### Dependence of the uniaxial stress of ZnSe (zinc blende) on strain along [001] under uniaxial stress

The question addressed here is at which strain along [001] under uniaxial stress the uniaxial stress of ZnSe (zinc blende) reaches −0.89 GPa, within 0.09 GPa. It is answered by PBE calculations in CP2K. Only the settings -2, -1, +1 and +2 % are accessible to the calculations.

A first calculation at +1 % gives 0.48 GPa. The current value is too high. It is known that more stretching needs more tensile stress. The search therefore moves to −2 %, which yields −0.90 GPa.

With this result inside the tolerance, the search ends. If the runs are interpolated, exactly −0.89 GPa is reached at roughly −1.98 %.